Screening crystals with the half-Heusler structure for a target lattice parameter a

The search covers 10 crystals with the half-Heusler structure. For each candidate, GPAW calculates the lattice parameter a with LDA. The target is 6.00 Å, with a tolerance of 0.02 Å.

The following table lists the mean atomic mass of the candidates, which is already known.

| candidate | mean atomic mass (u) |
|---|---|
| TiIrSb | 121 |
| InCuAu | 125 |
| TiAlAu | 91 |
| MgNiAs | 53 |
| MgNiP | 38 |
| ZrPdSn | 105 |
| NbNiSi | 60 |
| AlGaAu | 98 |
| HfPdSi | 104 |
| TiPtSi | 90 |

Earlier results cover crystals with the half-Heusler structure. They show that a higher mean atomic mass mostly comes with a larger lattice parameter a. The workflow uses this to pick candidates.

1. The first candidate is MgNiAs. Its lattice parameter a comes out as 5.66 Å.
2. The result lies below the target. The search moves to a higher mean atomic mass. The next candidate is TiAlAu, with 91 u. It yields 5.99 Å.

The sought crystal has been found. No further candidates are checked.